Crystals of space group R3: locating a crystal with a prescribed formation energy

To identify a crystal with a formation energy of -2.2033 eV/atom (tolerance 0.0400 eV/atom) among 10 crystals of space group R3, PBEsol calculations were run in Quantum ESPRESSO for one candidate at a time. Values of the volume per atom from earlier calculations are given for all candidates in the table that follows.

```
candidate   volume per atom (Å³)
TiCd2SnO6                 12.364
InCuSn2O6                 12.349
NaNb2HO6                  11.828
ScFeBiSbO6                13.005
ScFeBi2O6                 12.894
LiTaNbHO6                  9.529
Na2VBiO6                  12.852
MgTi2NiO6                 10.001
GaIn2BiO6                 12.578
Sc3Ga3WO12                10.758
```

The choice was guided by earlier results for crystals of space group R3, in which a larger volume per atom mostly went with a higher formation energy. Starting with LiTaNbHO6, we obtained -2.3276 eV/atom. Since the value fell short of the target, the next candidate had a larger volume per atom. This was Sc3Ga3WO12 (10.758 Å³), which gave -2.6281 eV/atom. For Sc3Ga3WO12, the value moved away from the target in spite of the rule of thumb. Other factors besides the volume per atom evidently played a role, and further candidates were calculated. The next candidate, NaNb2HO6, was chosen for its larger volume per atom of 11.828 Å³, because the previous value was too low. It gave -2.2205 eV/atom. This value agreed with the target of -2.2033 eV/atom within the tolerance, and the crystal was taken as the one sought.